This section describes a search over 8 crystals that contain aluminium. The target is an effective hole mass of 0.17 mₑ, with a tolerance of 0.02 mₑ, and each effective hole mass is computed with LDA in Quantum ESPRESSO 7.5, one candidate at a time. Structural relaxation was done beforehand with PBEsol.

For each candidate, the minimum direct gap from earlier calculations is listed here.

```
candidate         minimum direct gap (eV)
AlGaCu2Se4 (I-4)                     0.41
Sc3AlN4 (P-43m)                      2.45
Ga3AlN4 (P-43m)                      2.40
AlGa2InAs4 (Pm)                      0.30
YAlIn2N4 (P3m1)                      0.85
Y3Al2InN6 (P3m1)                     1.23
Al5As3P2 (R3m)                       2.00
Sc2AlN3 (C2/m)                       0.79
```

Among crystals that contain aluminium, a larger minimum direct gap mostly goes with a larger effective hole mass, according to earlier results. This guided which candidate to try next.

The first candidate is Al5As3P2, and its effective hole mass comes out as 0.27 mₑ.

The result is above the target. We therefore pick Y3Al2InN6, whose minimum direct gap is smaller at 1.23 eV, and obtain 0.49 mₑ.

Y3Al2InN6 did not behave as the rule of thumb predicts, so the minimum direct gap is not all that counts. The search continues from here. To bring the value down, we take Sc2AlN3, which has a smaller minimum direct gap (0.79 eV). This gives 0.40 mₑ.

Too high, so we move to a smaller minimum direct gap. The candidate AlGaCu2Se4 has 0.41 eV and gives 0.16 mₑ.

This crystal is the one the search was after. Finding it took four runs in total.